Calculations with mBJ in VASP, one candidate at a time, look for a band gap of 1.8 eV within 0.2 eV among 11 crystals that contain aluminium. Before these calculations, all structures were relaxed with PBEsol. The candidates with their known mean atomic mass:

\begin{tabular}{lrr}
\hline
candidate & structure & mean atomic mass (u) \\
\hline
ScAlInN3 & C2/m & 38.13 \\
GaAlAs2 & P-4m2 & 61.64 \\
AlGaSbP & Pmm2 & 62.36 \\
LiAl10CuO16 & P2/m & 21.30 \\
Al7GaN8 & Cm & 23.17 \\
GaAlN2 & Pmn2\_1 & 31.18 \\
MgAl2C2 & P-3m1 & 20.46 \\
Sc2AlInN4 & I-4m2 & 35.97 \\
AlGa3O6 & R-3 & 33.21 \\
Al2O3 & Pnma & 20.39 \\
ScAl3O6 & Pm & 22.19 \\
\hline
\end{tabular}

The search is guided by earlier results for crystals that contain aluminium: where the mean atomic mass is higher, the band gap is mostly smaller.

Starting with ScAl3O6: band gap 5.4 eV. The value is above the target, so the next candidate has a higher mean atomic mass. This is GaAlAs2 (61.64 u), which gives 1.8 eV. Close enough to 1.8 eV, so this is the crystal sought.